**In-plane stress of WO3 (ReO3 type) as a function of biaxial strain in the (001) plane**

The question addressed here is which biaxial strain in the (001) plane gives WO3 (ReO3 type) an in-plane stress of -3.368 GPa, with a tolerance of 0.700 GPa. The answer is obtained from PBE calculations in Quantum ESPRESSO. Runs can be carried out at -1, -0.5, +0.5 and +1 % only.

An initial calculation at -1 % yields -6.983 GPa. The present value is too low. As more stretching needs more tensile stress, the appropriate next setting is +0.5 %. The calculation at this setting gives 3.156 GPa. From the last two points, a linear estimate puts the target at roughly -0.47 %. Using -0.5 %, the nearest available setting, the calculation gives -3.399 GPa. As this lies within the tolerance, the search terminates here.